This search runs through 8 films with (0001) faces that contain hafnium, one PBE calculation in VASP at a time, until a density of states near the Fermi level of 1.011 states/eV per atom, within 0.020 states/eV per atom, turns up. Each candidate's mean nearest-neighbour distance comes from earlier calculations and appears in the table below.

```
candidate        crystal structure                     film  mean nearest-neighbour distance (Å)
LuHf(0001)                       –  11 Å, Hf at the surface                                3.134
Hf3Sb(0001)               P6_3/mmc                    5.2 Å                                2.996
Hf5Sn6Pb4(0001)                  –  13 Å, Pb at the surface                                2.970
Hf5Ga4Sn6(0001)                  –  13 Å, Ga at the surface                                2.888
HfPd3(0001)               P6_3/mmc                   20.9 Å                                2.767
HfSn2(0001)                      –  13 Å, Sn at the surface                                2.976
Hf(0001)                       hcp                   22.7 Å                                3.063
Hf5Si4Sn6(0001)                  –  13 Å, Si at the surface                                2.792
```

Among films with (0001) faces that contain hafnium, a larger mean nearest-neighbour distance mostly goes with a higher density of states near the Fermi level, according to earlier results. The search uses this to pick its next candidate. LuHf(0001) goes first, with a density of states near the Fermi level of 2.102 states/eV per atom. Too high. We turn to Hf5Ga4Sn6(0001), whose mean nearest-neighbour distance is smaller at 2.888 Å, and obtain 0.556 states/eV per atom. A straight line through the last two results puts the target at a mean nearest-neighbour distance of about 2.960 Å. Of the remaining candidates, Hf5Sn6Pb4(0001) comes nearest with 2.970 Å, and it gives 0.723 states/eV per atom. Since the value lies below the target, we choose Hf(0001) for its larger mean nearest-neighbour distance, 3.063 Å. Its result is 1.010 states/eV per atom. The result meets the target of 1.011 states/eV per atom, so this crystal is the answer.